### Pressure at which V3Si (Pm-3n) attains the wanted density

For V3Si (Pm-3n), the pressure giving a density of 6.34 g/cm³ within 0.02 g/cm³ is located with LDA calculations in GPAW. Only 0, 4, 8 and 12 GPa are supported as settings for new runs.

A first run is made at 0 GPa, giving 6.12 g/cm³. It is known that pressure raises the density. With the current value too low, 4 GPa was therefore chosen next, and 6.23 g/cm³ was obtained. A linear estimate from the last two runs puts the target near 8.0 GPa. At 8 GPa, the closest setting available, 6.33 g/cm³ is obtained. This result lies within the tolerance of the target value, so no further runs were made.